Question: at which share of Rh replaced by Al does the Poisson's ratio of CuRhO2 (R-3m) reach 0.3026, within 0.0040? Answered with PBEsol calculations in VASP. Only the settings 0, 33.3, 66.7 and 100 % are open for runs.

Initial setting 0 % gives 0.3858.

The first run used a setting at one end of the available range, and its value came out too high. Only settings on one side remain, so the next run uses 33.3 %. It gives 0.3640.

Not far enough yet. 66.7 %, further on, yields 0.3306.

The last two points put the target near 95 % on a straight line. Run at 100 %, the nearest available, gives 0.3034.

Result at 100 %: 0.3034, which meets the target.